### Target maximum gap near the Fermi level of CuBS2 (I-42d) and the corresponding share of Cu replaced by Zn

The question is at which share of Cu replaced by Zn the maximum gap near the Fermi level of CuBS2 (I-42d) comes to 1.624 eV, within 0.010 eV. It was answered by calculations with PBEsol using the unnamed plane-wave code. Only the values 0, 6.25, 10 and 25 % can be sampled in the calculations.

Initially, a value of 1.568 eV was obtained at 6.25 %.

As the value was too low and the direction of change was not yet known, a second run was made at 25 %. It gave 1.405 eV.

Reversing the direction, a run was made at 0 %, which yielded 1.617 eV.

As this falls within the tolerance, no further settings were examined.